We have 15 crystals of four elements. We want one with a minimum direct gap of 2.9 eV, give or take 0.1 eV. Each candidate is calculated separately with LDA in VASP. One point on the geometry. The structures come from an earlier relaxation with PBEsol. For each candidate, the mean atomic mass is already known. Here it is:

```
candidate,mean atomic mass (u)
Ba3ZrTi2O9 (P4/mmm),50
NaICl2O2 (Cmcm),42
LiCd5O3F5 (R3m),51
Al3InAs3P (Pm),56
LaScSi2O7 (C2),32
K2InAgCl6 (Fm-3m),51
AlGa2InO6 (R3),38
GeSnTeS (R3m),88
LiZn5O3F5 (R3m),34
Y2Sc2InN5 (Immm),45
Ba2ZrTiO6 (Pmm2),51
Al3In2SbAs4 (R3m),73
HfSnPb2O6 (I4mm),81
NaLaTi2O6 (I-42m),35
MgZn3Hg2Te6 (Cm),116
```

For crystals of four elements, a higher mean atomic mass mostly goes with a smaller minimum direct gap. That is what earlier results show. So it guides which candidate we pick.

Take Al3In2SbAs4 first. It gives 0.3 eV.

We fell short. So we pick LaScSi2O7, which has a lower mean atomic mass of 32 u. The result is 4.8 eV.

A linear estimate from the last two points says the mean atomic mass should be about 49 u. The closest remaining candidate is Ba3ZrTi2O9, with 50 u. Its result is 1.8 eV.

The last two results define a straight line. That line reaches the target near a mean atomic mass of 43 u. So we take NaICl2O2, at 42 u, and get 2.8 eV.

This is close enough to 2.9 eV. So this crystal is the one we wanted.